At which pressure the lattice parameter a of ScGe3BiTe6 (R3m) comes to 4.08 Å, within 0.01 Å, is settled here by calculations with r2SCAN+rVV10 in VASP. Only the settings 0, 2, 4 and 6 GPa were available for the runs.

First, 2 GPa is tried, giving 4.12 Å. It is known that pressure usually shortens the lattice parameters. With the present value too high, the next run therefore uses 4 GPa, which yields 4.08 Å. Since this result is close enough to the target of 4.08 Å, the search ends.